**The elastic constant C11 across crystals that contain silver and the search for a target value**

The target is an elastic constant C11 of 355.38 GPa, within 8.00 GPa, among 9 crystals that contain silver. We evaluate the candidates singly with PBEsol in VASP. Earlier calculations give the formation energy of each candidate, as the table lists.

| candidate | structure | formation energy (eV/atom) |
|---|---|---|
| In2Ni3Ag | P6/mmm | 0.033 |
| ScAg4 | I4/m | -0.231 |
| Co2AgW | P4/mmm | 0.427 |
| InCuAg2 | P4/mmm | 0.015 |
| Cu2AgRh | P4/mmm | 0.113 |
| Ag2HgI4 | P-42m | -0.420 |
| GaAg2Au | P-6m2 | -0.044 |
| NiCu2Ag | P4mm | 0.107 |
| YAg2Sn | Heusler | -0.422 |

Earlier work on crystals that contain silver shows the elastic constant C11 mostly rising together with the formation energy, so candidates with a higher formation energy are expected to have a higher elastic constant C11. GaAg2Au comes first and gives 165.85 GPa. The result falls short of the target. We therefore pick Cu2AgRh, whose formation energy is higher at 0.113 eV/atom, and obtain 303.73 GPa. Since the value lies below the target, we choose a higher formation energy and calculate Co2AgW (0.427 eV/atom), which gives 351.32 GPa. With this result the search finds its crystal and stops after three runs.